Finding the biaxial strain in the (001) plane that gives Ag (fcc) a target c-axis Drude plasma energy

This brief looks for the biaxial strain in the (001) plane at which Ag (fcc) has a c-axis Drude plasma energy of 9.31 eV, to within 0.01 eV. The calculations use r2SCAN and are run with the unnamed code. For reference, the available settings are -1.5, -0.75, +0.75 and +1.5 %, and no others.

The first run, at -0.75 %, gives 9.37 eV. With the value too high and only one point so far, we add a run at +1.5 %, which gives 9.29 eV. The last two points define a straight line that meets the target at about +0.94 %. At +0.75 %, the closest available setting, the value is 9.31 eV. The value is now close enough to 9.31 eV, and the search ends after three runs.